At what share of Bi replaced by Sb does the mean nearest-neighbour distance of Bi3As5Te6 (Pm) reach 2.758 Å, to within 0.001 Å? This is answered with a series of HSE06 calculations in VASP 6.6.1. The permitted settings are fixed at 0, 33.3, 66.7 and 100 %, and no other values can be requested.

The search begins with a run at 66.7 %. The result is 2.744 Å. The result falls short of the target. To establish the direction, a further run is made at 33.3 %, returning 2.748 Å. Since the value has moved towards the target but not reached it, 0 % is tried next, with a result of 2.758 Å. With this value inside the tolerance, the workflow finishes.